Mean nearest-neighbour distance across crystals that contain zinc: locating a target value

The candidates are 9 crystals that contain zinc, and the target is a mean nearest-neighbour distance of 2.279 Å, within 0.010 Å. Calculations with PET-OMat-S in UPET 0.3.1 treat them one at a time. For all candidates, the mean atomic mass is available beforehand:

| candidate | structure | mean atomic mass (u) |
|---|---|---|
| ZnBe2Al2Ni | Pm | 32.7 |
| Zn4TeSe2S | P3m1 | 72.4 |
| Zn2Cd3TeSe4 | Cm | 91.1 |
| Zn2Al8NiCu | P422 | 39.1 |
| Hf3TiZnAu | Cm | 140.9 |
| Zn3Cd2Se2S3 | Cm | 67.5 |
| Zn2PbAsP | P4mm | 88.8 |
| MgZnSn2O6 | R3 | 42.3 |
| ZnCd2SeS2 | Imm2 | 72.2 |

Within crystals that contain zinc, those with a higher mean atomic mass have mostly shown a larger mean nearest-neighbour distance in earlier results, and the selection follows this rule.

1. The first candidate is Zn2Al8NiCu, with a mean nearest-neighbour distance of 2.525 Å.
2. The value is too high, which points to a lower mean atomic mass. The next candidate, ZnBe2Al2Ni at 32.7 u, gives 2.278 Å.

With this result the crystal sought is found, and no further candidates are examined.